The question here is which biaxial strain in the (0001) plane brings the in-plane stress of K5AgSe3 (P-62m) to 0.591 GPa, within 0.070 GPa. We answer it with PET-OMat-S calculations in UPET. The possible settings are -1.5, -0.75, +0.75 and +1.5 %. Runs at other values are not an option.

To begin with, a run at −0.75 % gives −0.384 GPa. The value so far is too low. Since more stretching needs more tensile stress, the next setting to try is +0.75 %, which gives 0.347 GPa.

A straight line through the last two runs reaches the target at about +1.25 %. The nearest available setting is +1.5 %, which gives 0.616 GPa. That is close enough, and the search ends.